# Finding the share of Zn replaced by Cd that gives Zn5Te2Se2S (Cm) a chosen transverse speed of sound

We want to know at which share of Zn replaced by Cd the transverse speed of sound of Zn5Te2Se2S (Cm) comes to 1.859 km/s, allowing a deviation of 0.030 km/s. Calculations with PET-OMat-S in UPET give the answer. The runs can only be made at the following settings: 0, 20, 60, 80 and 100 %.

A first calculation at 100 % yields 1.679 km/s.

The first run was made at an extreme setting, and the result was below the target. This leaves settings on one side only. We therefore try 60 % next and obtain 1.846 km/s. Since this is close enough to 1.859 km/s, the search is complete.